# Screening crystals that contain bismuth for a set value of maximum zone-centre phonon frequency without LO shift

Using SevenNet-0 in SevenNet, we calculate the maximum zone-centre phonon frequency without LO shift of 14 crystals that contain bismuth one by one until one reaches 471 cm⁻¹ within 30 cm⁻¹. Earlier calculations give the following bulk modulus for the candidates:

| candidate | structure | bulk modulus (GPa) |
|---|---|---|
| AlIn2Bi3 | P3m1 | 31 |
| CuBiO3 | R-3c | 92 |
| TiFe2BiO6 | R3 | 112 |
| LaGa2BiO6 | P4/mmm | 174 |
| Y4NbBi2SbSe14 | C2/m | 51 |
| Sr2NbBiO6 | Amm2 | 39 |
| ScFeBi2O6 | R3 | 79 |
| Bi2SeO2 | I4/mmm | 76 |
| Y2ScBiO6 | R3 | 135 |
| TaBi2SbO8 | Cm | 80 |
| SrVBi2 | I4/mmm | 42 |
| Al3Ga2BiAs4 | R3m | 56 |
| Ba2SrCaCu4Bi4 | C2/m | 38 |
| Sr3Bi4 | Fdd2 | 24 |

For crystals that contain bismuth, earlier results link a higher bulk modulus mostly to a higher maximum zone-centre phonon frequency without LO shift. The next candidate is chosen accordingly.

TiFe2BiO6 comes first and gives 579 cm⁻¹. Since the value is too high, we pick CuBiO3, whose bulk modulus is lower at 92 GPa. The result is 452 cm⁻¹. This is the crystal that was looked for, and the search ends.